Search among crystals that contain selenium for a given minimum direct gap

Calculations with r2SCAN+rVV10 in VASP were made for one candidate after another, to find among 11 crystals that contain selenium one with a minimum direct gap of 0.5 eV within 0.1 eV. The crystal structures had been relaxed beforehand with PBE+D3(BJ).

Each candidate was listed with its mean atomic mass, which was known beforehand.

```
candidate          mean atomic mass (u)
ZrPtSe2S2 (Pm)                    84.73
NbReSe2S2 (Cm)                    83.53
WSe3 (P4/ncc)                    105.19
WMoSe4 (P-3m1)                    99.28
W3MoSe4S4 (P3m1)                  90.97
Sc2Se3 (R-3m)                     65.37
PtSn2SeS5 (Cm)                    74.64
In2Sb2Te3Se3 (Cm)                109.29
W2SeS3 (P2_1/m)                   90.47
W2SeS3 (P3m1)                     90.47
Sn2Se3S (P3m1)                    84.40
```

For crystals that contain selenium, earlier results showed that the minimum direct gap was mostly smaller where the mean atomic mass was higher. The search made use of this.

First, PtSn2SeS5 was calculated, giving 1.3 eV.

A result that high called for a higher mean atomic mass. The next candidate, WMoSe4, with a mean atomic mass of 99.28 u, gave 1.4 eV.

The result for WMoSe4 moved away from the target, against the rule of thumb, so the mean atomic mass was not all that counted. The search went on. Since the value was above the target, the search moved to a higher mean atomic mass with In2Sb2Te3Se3, at 109.29 u, which gave 0.4 eV.

This was the crystal that had been looked for, and the search ended.